Here the question is at what strain along [1-100] under uniaxial stress the uniaxial stress of TiB2 (P6/mmm) comes to −13.2 GPa within 1.0 GPa, and it is answered by PET-MAD-S 1.6 calculations run in UPET 0.3.1. At -2.4, -1.2, +1.2 and +2.4 %, and at no other setting, runs could be performed.

The search begins at +2.4 %, where the result is 11.6 GPa. Because more stretching needs more tensile stress, a result that is too high points to +1.2 % as the next setting. That run gives 5.9 GPa. Next, −2.4 % is chosen as the available setting nearest to −2.8 %, where a straight line through the last two results meets the target. It gives −13.6 GPa. Since this is within the tolerance, no further runs are needed, and the search is complete after three runs.